Screening films with (110) faces that contain iridium for a chosen work function

Let us find, among 9 films with (110) faces that contain iridium, one whose work function is 5.11 eV within 0.02 eV. We calculate the candidates one by one with PBEsol in Quantum ESPRESSO.

Earlier calculations give the mean nearest-neighbour distance for each candidate, as listed here.

| candidate | crystal structure | film | mean nearest-neighbour distance (Å) |
|---|---|---|---|
| Al3Ir5W2(110) | – | 11 Å, W at the surface | 2.58 |
| NiIrSi2(110) | Pmm2 | 8.9 Å | 2.33 |
| Al3Pt2Ir5(110) | – | 11 Å, Pt at the surface | 2.54 |
| Al5Ni2IrRu2(110) | P4mm | 8.4 Å | 2.49 |
| CaHfZnIr(110) | F-43m | 7.0 Å | 2.73 |
| IrSn2(110) | fluorite | 9.0 Å | 2.69 |
| Co2AgIr(110) | Pmmm | 8.5 Å | 2.49 |
| AlIr(110) | CsCl type | 6.3 Å | 2.55 |
| Nb2RhIr(110) | – | 8 Å, Ir at the surface | 2.73 |

For films with (110) faces that contain iridium, earlier results show the mean nearest-neighbour distance and the work function mostly moving in opposite directions, so a larger mean nearest-neighbour distance suggests a smaller work function. That guides our choice.

We start with Al3Ir5W2(110), which gives 5.00 eV. Since the result is too low, AlIr(110) comes next. Its mean nearest-neighbour distance of 2.55 Å is smaller. The calculation gives 5.10 eV. This crystal meets the target, and we have found it after two runs.